Which of 9 crystals that contain molybdenum has a formation energy of -0.7300 eV/atom, within 0.0300 eV/atom? The formation energy is calculated with PBE+D3(BJ) in VASP 6.6.1, one candidate at a time.

For each candidate, the mean nearest-neighbour distance comes from earlier calculations. They are listed below.

```json
[
  {"candidate": "NbMoSe2S2", "structure": "R3m", "mean nearest-neighbour distance (Å)": 2.48},
  {"candidate": "Mo4TeSeS6", "structure": "P3m1", "mean nearest-neighbour distance (Å)": 2.44},
  {"candidate": "Mo4Te7Se", "structure": "Pm", "mean nearest-neighbour distance (Å)": 2.70},
  {"candidate": "TaWMo2S8", "structure": "P3m1", "mean nearest-neighbour distance (Å)": 2.42},
  {"candidate": "Mo4Se7S", "structure": "Cm", "mean nearest-neighbour distance (Å)": 2.49},
  {"candidate": "Mo8TeSe3", "structure": "P3m1", "mean nearest-neighbour distance (Å)": 2.58},
  {"candidate": "TaMoSe4", "structure": "P-6m2", "mean nearest-neighbour distance (Å)": 2.56},
  {"candidate": "W2MoSe3S3", "structure": "Cm", "mean nearest-neighbour distance (Å)": 2.45},
  {"candidate": "TaMo3Te2S6", "structure": "P-6m2", "mean nearest-neighbour distance (Å)": 2.50}
]
```

For crystals that contain molybdenum, the mean nearest-neighbour distance and the formation energy tend to rise together. Earlier results show that a larger mean nearest-neighbour distance mostly means a higher formation energy. The search follows that hint. The first calculation is for TaWMo2S8. It yields -1.0199 eV/atom. This is below the target. A candidate with a larger mean nearest-neighbour distance should help, and Mo4Se7S has one, at 2.49 Å. Its result is -0.7175 eV/atom. This crystal is the one the search was looking for.